Dependence of the density of ZrMoN2 (P-6m2) on biaxial strain in the (0001) plane

The aim is to find the biaxial strain in the (0001) plane at which the density of ZrMoN2 (P-6m2) reaches 7.06 g/cm³, within 0.01 g/cm³. This is determined with PBEsol calculations in VASP. Runs are available at -0.5, 0, +0.5 and +1 % and at no intermediate or further settings.

The first run, at 0 %, gives 7.11 g/cm³. The result so far is too high. Since stretching a crystal usually lowers its density, the next run used +0.5 %, which gave 7.06 g/cm³. This meets the target within the tolerance. The search stops here, with two runs made in total.